## Search for the pressure that gives Ag (bcc) a target volume per atom

At which pressure does the volume per atom of Ag (bcc) come to 16.8 Å³, within 0.1 Å³? Calculations with r2SCAN, run in GPAW 26.7.0, are used to answer this. Runs are restricted to the settings 0, 2.5, 5, 7.5 and 10 GPa.

The first run is made at 0 GPa. Result: 17.5 Å³.

So far the result is too high. It is known that pressure lowers the volume per atom. The next setting was therefore 5 GPa, which gave 16.7 Å³. The target of 16.8 Å³ is met within the tolerance. The search is complete after two runs.